Our task is to find, among 16 crystals that contain indium, a crystal with a band gap of 1.566 eV, within 0.060 eV. Each candidate is calculated in turn with PBE, using GPAW. The starting point for these calculations was a set of structures already relaxed with PBEsol.

We already know the mean atomic mass of all the candidates, and it is given in the following table.

| candidate | structure | mean atomic mass (u) |
|---|---|---|
| Al3InB2P6 | Cm | 33.60 |
| YSc2In3N6 | C2/m | 50.61 |
| GaInP2 | Pmn2_1 | 61.62 |
| GaIn2W2C | Amm2 | 113.18 |
| GaIn2SbAs2 | P3m1 | 95.16 |
| LaIn2SbO6 | P-3m1 | 58.63 |
| Al5InN6 | R3 | 27.81 |
| ScInO3 | P-3m1 | 41.55 |
| Ga3In2N5 | C2 | 50.88 |
| Hf2In3Au3 | Amm2 | 161.54 |
| AlGaIn4N6 | Pc | 53.34 |
| Al2InP3 | P3m1 | 43.62 |
| AlIn2P2N | P3m1 | 55.43 |
| InAu2 | P6_3/mmc | 169.59 |
| AlInSb4N6 | P3m1 | 59.41 |
| InAgAu2 | F222 | 154.16 |

For crystals that contain indium, earlier results suggest that the mean atomic mass and the band gap tend to move in opposite directions: a higher mean atomic mass mostly comes with a smaller band gap. This helps us choose among the candidates. For the first candidate, AlGaIn4N6, the band gap comes to 0.185 eV. Since the value is too low, the search turns to a lower mean atomic mass, choosing Al5InN6 (27.81 u). It gives 2.973 eV. The straight line through the two most recent results reaches the target at a mean atomic mass of about 40.69 u. Choosing the nearest remaining crystal, ScInO3 with 41.55 u, we find 1.595 eV. That falls within the tolerance, so the search ends here with this crystal after three runs.